For CO2 (Pbcn), the aim is a lattice parameter a of 4.2934 Å, within 0.0300 Å, and the pressure needed for it is sought through calculations with PET-OMAD-S+D3(BJ) in UPET. Runs could be performed at 0, 2, 4 and 8 GPa and at no other settings.

Starting at 0 GPa, the value obtained is 4.8792 Å. The value so far was too high. Since pressure usually shortens the lattice parameters, the next run moved to 4 GPa, which gave 4.4577 Å. The direction was right, the distance not. At 8 GPa, further along, the value is 4.3013 Å. That result is within the tolerance, and no further runs were needed.